Dependence of the density of HfC (rock salt) on strain along [001] under uniaxial stress

Calculations with PBEsol in the unnamed code were used to find the strain along [001] under uniaxial stress at which HfC (rock salt) has a density of 12.82 g/cm³, within 0.03 g/cm³. No setting other than -3, -1.5, 0, +1.5 and +3 % is accessible to the calculations.

The starting point was 0 %, which gave 12.94 g/cm³. So far the result is too high. It is known that stretching a crystal usually lowers its density. The search therefore moves to +1.5 %. There the value is 12.81 g/cm³. This meets the tolerance. In total, the search required two runs.